Among 15 crystals that contain gallium, we look for one whose transverse speed of sound is 1.764 km/s, to within 0.050 km/s. Each candidate is calculated in turn with GFN1-xTB, using tblite.

What we know in advance is the mean atomic mass of each candidate, shown in the table below.

| candidate | structure | mean atomic mass (u) |
|---|---|---|
| Al3Ga2As3P2 | R3m | 51 |
| AlGa2As2P | Imm2 | 58 |
| Al2Ga3As2P3 | R3m | 51 |
| Al4Ga4P7N | Cm | 39 |
| GaIn5P6 | P3m1 | 69 |
| AlGaIn2P4 | P3m1 | 56 |
| Al6GaBP8 | F-43m | 31 |
| Al2Ga5As6P | R3m | 63 |
| Al3Ga3As4P2 | P1 | 54 |
| Ga2In3As4P | R3m | 81 |
| ScGa3N4 | Pm-3m | 39 |
| GaAl3As4 | P3m1 | 56 |
| Ga3In3AsP5 | Cm | 65 |
| Ga5As2P3 | R3m | 59 |
| AlGa4As4P | Cm | 64 |

Within crystals that contain gallium, earlier results show a higher mean atomic mass mostly paired with a lower transverse speed of sound, and this is what guides the choice here. For ScGa3N4, the first candidate, the calculation gives a transverse speed of sound of 3.740 km/s. Since the value is too high, the next candidate is Ga2In3As4P, with a higher mean atomic mass of 81 u. Its result is 1.785 km/s. Since the result is within the tolerance, the search has found its crystal.